Which pressure gives MgZnO2 (P-4m2) a lattice parameter a of 3.1971 Å, to within 0.0040 Å? We find out by calculating with rigid-ion Morse in LAMMPS 22 Jul 2025. We can only run calculations at 0, 4, 8 and 12 GPa, so those are the settings we have to work with.

We start at 12 GPa and get 3.1507 Å.

Right now we are too low. Here the physics helps: pressure usually shortens the lattice parameters. That points us to 8 GPa, which gives 3.1728 Å.

If we draw a straight line through the last two points, it reaches the target near 3.6 GPa. We run the closest available setting, 4 GPa, and get 3.1982 Å.

That is within the tolerance, so we stop here after three runs.

Below, the runs appear in the order we made them, each one as described above.

```json
[
  {"pressure (GPa)": 12, "a (Å)": 3.1507},
  {"pressure (GPa)": 8, "a (Å)": 3.1728},
  {"pressure (GPa)": 4, "a (Å)": 3.1982}
]
```